The task is to find the biaxial strain in the (0001) plane at which TiSi7C8 (P3m1) has a density of 3.432 g/cm³. A result within 0.010 g/cm³ counts. We use PET-OMat-S in UPET. The available settings are -4.5, -3, -1.5 and 0 %. No values in between can be computed here.

The first run is at 0 %. It gives 3.260 g/cm³. So far the value is too low. Since stretching a crystal usually lowers its density, the search moves to −3 %. That run gives 3.435 g/cm³. That is within the tolerance, so the search ends.